This search looks for a crystal with a defect formation energy of 3.498 eV, within 0.090 eV, among 9 cadmium vacancies. Each candidate is calculated separately with PET-OMat-S as implemented in UPET 0.3.1.

The candidates and their outward shift of the neighbours, known from earlier calculations, are as follows.

| candidate | crystal structure | defect | mean outward shift of neighbours (Å) |
|---|---|---|---|
| CdCu2GeSe4 | I-42m | Cd vacancy, cell of 31 atoms | −0.213 |
| Cd6Te2SeS3 | P3m1 | Cd vacancy (site 5 of 6), cell of 35 atoms | −0.027 |
| Cd2SeS | P-4m2 | Cd vacancy, cell of 31 atoms | −0.139 |
| Be3Cd3SeS5 | P3m1 | Cd vacancy (site 2 of 3), cell of 35 atoms | −0.158 |
| In2CdS4 | spinel | Cd vacancy, cell of 27 atoms | −0.001 |
| Li2CdAu | Heusler | Cd vacancy, cell of 31 atoms | −0.211 |
| MgCd3HgTe5 | Imm2 | Cd vacancy (site 2 of 3), cell of 29 atoms | −0.183 |
| ZnCdSe2 | P3m1 | Cd vacancy (site 1 of 2), cell of 31 atoms | −0.203 |
| Cd2GeSnO6 | R3 | Cd vacancy (site 2 of 2), cell of 39 atoms | 0.061 |

Among cadmium vacancies, a larger outward shift of the neighbours has in earlier results mostly gone with a higher defect formation energy, and the choice is made accordingly.

The first calculation, for the Cd vacancy in MgCd3HgTe5, gives 2.491 eV. Since the value falls short of the target, the search moves to a larger outward shift of the neighbours and takes the Cd vacancy in Cd2SeS (−0.139 Å). Its result is 3.546 eV. This lies within the tolerance, which identifies this crystal as the one sought.